Adjustment of biaxial strain in the (100) plane to obtain a prescribed volume per atom for NiPdSiGe (P4mm)

The target is a volume per atom of 13.412 Å³ for NiPdSiGe (P4mm), with an accepted deviation of 0.007 Å³. The required biaxial strain in the (100) plane is found from a series of PBEsol calculations in VASP 6.6.1. Only the settings -1.6, -0.8, 0, +0.8 and +1.6 % are available for runs.

The search is started at 0 %, where 13.439 Å³ is found.

The next setting is -0.8 %, since the value so far is too high and stretching a crystal usually gives it more volume. The run with -0.8 % returns 13.413 Å³.

This result is accepted as within the tolerance, and the search is concluded.